# Finding the thickness of a film with (11-20) faces at which Mg2Zn2SeS3 (P3m1) reaches a target minimum direct gap

The task is to tune the thickness of a film with (11-20) faces for Mg2Zn2SeS3 (P3m1) until its minimum direct gap is 4.300 eV, give or take 0.020 eV. Each run is a PBE0@PBE calculation in GPAW 26.7.0. These calculations start from structures relaxed with PBEsol. The available settings are 3.9, 5.9, 7.9 and 9.8 Å. No other values can be run.

Starting at 3.9 Å gives 4.795 eV. The first run used the setting at one end of the range, and its value came out too high. Only settings on one side remain, so 5.9 Å is next. It gives 4.480 eV. The value moved the right way. It is still short of the target. At 7.9 Å, further on, it is 4.465 eV. Not far enough yet. The next run goes on to 9.8 Å. It gives 4.301 eV. That is close enough to 4.300 eV. We stop here.